We look for the biaxial strain in the (010) plane that brings the volume per atom of MnNiB2P2 (Pm) to 10.85 Å³, with a tolerance of 0.03 Å³. Each run uses PBEsol in the unnamed plane-wave code. You can run the calculation only at -2.4, -1.2, 0, +1.2 and +2.4 %.

Run one uses 0 % and returns 10.58 Å³. The current value is too low. From physics we know that stretching a crystal usually gives it more volume, so +1.2 % is the sensible next choice. It yields 10.71 Å³. From a linear estimate, the target lies at about +2.5 %. You run the nearest setting, +2.4 %, which gives 10.84 Å³. With this result the search is complete.